Among 10 crystals that contain tungsten, we look for one with a mean nearest-neighbour distance within 0.03 Å of 2.17 Å. Calculations with MACE-MPA-0 in MACE 0.3.16 are run for one candidate at a time. For all candidates, the mean atomic mass is known in advance:

```
candidate,mean atomic mass (u)
W2MoO9 (P-3m1),50.64
AlCoW (P3_112),89.92
TaNbRuW (F-43m),139.69
Ir3WO8 (Cmmm),74.04
Ta3W4 (C2/m),182.60
WMoO6 (Imma),46.97
W3MoC4 (Imm2),86.94
ZrWSn2S8 (C2/m),64.08
W2MoO9 (Cmmm),50.64
HfWO4 (P2_1),71.05
```

Among crystals that contain tungsten, a higher mean atomic mass mostly goes with a larger mean nearest-neighbour distance, according to earlier results. We use this to choose the next candidate.

1. First, Ir3WO8 is calculated. The result is 2.00 Å.
2. To bring the value up, we pick a crystal whose mean atomic mass is higher: W3MoC4, at 86.94 u. The result is 2.19 Å.

The search is therefore complete after two runs, and this crystal is the answer.